My aim was to find a crystal among 14 crystals that contain indium with an effective electron mass of 0.228 mₑ, allowing a deviation of 0.010 mₑ. Each candidate was calculated separately with r2SCAN+D3(BJ) in the unnamed code. Earlier calculations give the minimum direct gap for every candidate. I list them below.

| candidate | structure | minimum direct gap (eV) |
|---|---|---|
| Sc3In2N5 | I4/mmm | 0.752 |
| YSc2InN4 | I-4m2 | 1.162 |
| LiIn2AgTe4 | I-4 | 1.321 |
| In4Se3S | P3m1 | 0.941 |
| ScGaIn2O6 | R3 | 3.287 |
| GaInTeSe | P-6m2 | 0.727 |
| Zn3GaInO6 | R3m | 1.582 |
| ScInCu2O4 | P-3m1 | 1.611 |
| GaInTeSe | R3m | 0.957 |
| InTe | P6_3/mmc | 0.826 |
| InSe | P6_3/mmc | 0.875 |
| In2SeS | R3m | 1.015 |
| Ga3In3Te4Se2 | Cm | 0.897 |
| LuYIn2O6 | Imm2 | 2.892 |

Since earlier results for crystals that contain indium show that a larger minimum direct gap mostly means a larger effective electron mass, I used the minimum direct gap to decide where to look next.

I began the search with LiIn2AgTe4 and obtained 0.146 mₑ.

Because the result was too low, I looked for a larger minimum direct gap and chose Zn3GaInO6 at 1.582 eV. I got 0.222 mₑ.

I took this crystal as the answer, having made two runs.